**Finding the shear strain between [11-20] and [0001] that gives RbAu3PI (P3m1) the wanted mean nearest-neighbour distance**

Here the target is a mean nearest-neighbour distance of 2.5906 Å for RbAu3PI (P3m1), within 0.0009 Å, and the quantity we vary is the shear strain between [11-20] and [0001]. Calculations are done with PBEsol in GPAW. Keep in mind that calculations are available only at 0, +1.5, +3 and +4.5 %, so the answer has to be one of these settings.

Starting at +1.5 %, we find 2.6022 Å. Too high. To learn which direction helps, we make a second run at +3 % and obtain 2.5963 Å. The linear estimate through the last two runs is about +4.4 %. At +4.5 %, the nearest setting available, the result is 2.5904 Å. At +4.5 % we obtain 2.5904 Å, which is close enough to 2.5906 Å. The search took three runs.